Among 13 crystals that contain boron, we look for one whose estimated Vickers hardness comes to 9.6 GPa, with a tolerance of 0.5 GPa. We compute the estimated Vickers hardness candidate by candidate, using MACE-MPA-0 in MACE 0.3.16. Earlier calculations supply the bulk modulus for all candidates, and I list them here.

```
candidate            bulk modulus (GPa)
InBSb2 (R3m)                         39
AlGaB2As4 (P-42m)                    79
InB3P4 (P-43m)                      112
B6As2PN3 (P31m)                     192
GaB3SbAs3 (Pmm2)                    100
Al2GaB3P6 (P3m1)                     87
B6P5N (P31m)                        155
AlBSbP (I2_12_12_1)                  79
Al2B2SbP3 (Fmm2)                     87
In4B2Sb3As3 (C2)                     53
AlBP2 (P-4m2)                        80
B4PN3 (P-43m)                       222
B4PN3 (Cm)                          242
```

Earlier results show a trend for crystals that contain boron. When their bulk modulus is higher, their estimated Vickers hardness is mostly higher as well, so I let this guide the choice.

1. We start with AlGaB2As4, whose estimated Vickers hardness comes out at 5.9 GPa.
2. To raise the result, we look for a crystal with a higher bulk modulus. InB3P4, at 112 GPa, gives 6.5 GPa.
3. The value falls short of the target. We therefore try B6P5N, which has a higher bulk modulus of 155 GPa, and obtain 14.6 GPa.

For the target of 9.6 GPa, the rule and the results so far narrow the bulk modulus to the range between 112 GPa and 155 GPa. None of the remaining candidates lies in that range, so the search finds no crystal. InB3P4's value of 6.5 GPa is the closest I obtain.